Using SIESTA with PBE, runs at several values of the biaxial strain in the (0001) plane are made until the maximum atomic spin moment of LiCrPBr (P3m1) is within 0.005 μB of 3.115 μB. The structures used here come from an earlier relaxation with PBEsol. Runs are available only at the following settings: 0, +1.5, +3 and +4.5 %.

The first calculation is done at +3 % and comes out at 3.174 μB.

Since the result lies above the target and one run says nothing about the trend, a second run is made at +4.5 %. It yields 3.204 μB.

A straight line through the last two runs reaches the target at about +0.1 %. The nearest available setting is 0 %, which gives 3.114 μB.

The result lies within the tolerance, and the search is finished.